### A search over the thickness of a film with (11-20) faces for a target ionisation energy of GaAs (wurtzite)

The aim is to find the thickness of a film with (11-20) faces at which the ionisation energy of GaAs (wurtzite) equals 4.941 eV to within 0.010 eV. I use PBE+D3 calculations carried out with CP2K 2026.2. The structures used here had been relaxed beforehand with PBEsol, a different method. Calculations were feasible at 6, 8, 10 and 12 Å and at no other setting.

I start at 8 Å and obtain 5.034 eV. This is too high, and a single run does not show which direction to take, so I run a second calculation at 12 Å. It gives 4.864 eV. Because the target falls between the values at 8 Å and 12 Å, the next run is at 10 Å. The result is 4.943 eV. This matches the target of 4.941 eV within the tolerance, so I stopped the search after three runs.